### The transverse speed of sound as a criterion for choosing among crystals of three elements

The task is to find a crystal with a transverse speed of sound of 5.84 km/s, within 0.10 km/s, among 13 crystals of three elements. Each candidate is calculated separately with PET-OMat-S in UPET 0.3.1. The table below lists the volume per atom of each candidate, as known from earlier calculations.

| candidate | structure | volume per atom (Å³) |
|---|---|---|
| RbHgBr3 | cubic perovskite | 36.03 |
| Si2GeSn5 | I-42m | 30.55 |
| SnPbO3 | cubic perovskite | 14.06 |
| HfTa2N3 | P-6m2 | 11.30 |
| MgHgSe2 | P-4m2 | 28.83 |
| ScInN2 | P-4m2 | 15.38 |
| ZrRu2N3 | P-3m1 | 10.40 |
| Zr4Pt7Ge6 | Im-3m | 17.27 |
| Ti4VC5 | R-3m | 9.94 |
| Mn5Ni2Pt3 | P4/mmm | 13.90 |
| FePtSi4 | R-3m | 14.48 |
| Gd2AgGe2 | P4/mbm | 22.55 |
| Ga2CS | P3m1 | 16.50 |

Among crystals of three elements, a larger volume per atom has in earlier results mostly gone together with a lower transverse speed of sound. The search draws on this tendency.

1. We begin with HfTa2N3, which gives 3.13 km/s.
2. The result falls short of the target. We therefore turn to Ti4VC5, whose volume per atom of 9.94 Å³ is smaller. Its value is 5.81 km/s.

This meets the target of 5.84 km/s within the tolerance. The crystal sought has been found after two runs.